The question is which biaxial strain in the (0001) plane brings the volume per atom of In4SbAs2P (R3m) to 28.8 Å³, within 0.1 Å³. Calculations with LDA in CP2K answer it. The available settings are 0, +1, +2 and +3 %. No others can be run.

Run one is at 0 %. It gives 28.4 Å³. The value so far is too low. It is known that stretching a crystal usually gives it more volume. This points to +2 %. The run there gave 29.2 Å³. A straight line through the last two results points to roughly +1.0 %. The next run uses +1 %, the nearest setting. It yields 28.8 Å³. This is within the tolerance. The search ends.

Run log, in order of execution:

| strain (%) | volume per atom (Å³) |
|---|---|
| 0 | 28.4 |
| 2 | 29.2 |
| 1 | 28.8 |